Which of the 9 crystals that contain lanthanum reaches a Young's modulus of 245.22 GPa, within 4.00 GPa, follows from calculations with PBEsol in VASP, run for one candidate at a time. For each candidate, the formation energy is already known from earlier calculations:

```
candidate         structure  formation energy (eV/atom)
LaTlSe2                R-3m                      -1.394
LaCu              CsCl type                      -0.073
LaCN2F                 Cmcm                      -1.760
LaSc2BiO6                R3                      -3.035
NaLi2LaP2             P-3m1                      -0.933
La2MoO6               P-31m                      -2.701
LaScO3     cubic perovskite                      -3.442
La4Sb3As              Pm-3m                      -1.294
La3InC                Pm-3m                      -0.321
```

Among crystals that contain lanthanum, a higher formation energy mostly goes with a lower Young's modulus, according to earlier results. The search uses this to choose candidates.

LaCN2F comes first and gives 108.60 GPa.

The result falls short of the target. The search moves to a lower formation energy and takes LaScO3 (-3.442 eV/atom), which gives 243.46 GPa.

This crystal is the one the search looks for, so the search stops here.